Finding the biaxial strain in the (110) plane that gives TiNbCo4 (F-43m) a chosen density

The aim is to find the biaxial strain in the (110) plane that brings the density of TiNbCo4 (F-43m) to 8.39 g/cm³, to within 0.03 g/cm³. Each run is a calculation with PBEsol in VASP. Calculations are available only at -3, -1.5, 0, +1.5 and +3 %.

The search begins at 0 %, which gives 8.74 g/cm³. The value found up to this point is too high. Stretching a crystal usually lowers its density, so the search moves to +3 %, where the result is 8.41 g/cm³. That is close enough to the target of 8.39 g/cm³, and the search stops here.